For CdBr2 (R-3m), I need the biaxial strain in the (0001) plane that brings the minimum direct gap to 2.63 eV, within 0.01 eV. The runs use rev-vdW-DF2 in Quantum ESPRESSO. I have no settings other than -1.2, 0, +1.2 and +2.4 % to work with.

First run, at +2.4 %: 2.49 eV. I started at one end of the available settings and the value was too low. Every remaining setting lies on one side. With +1.2 % the value is 2.63 eV. That is within the tolerance, so I stop here.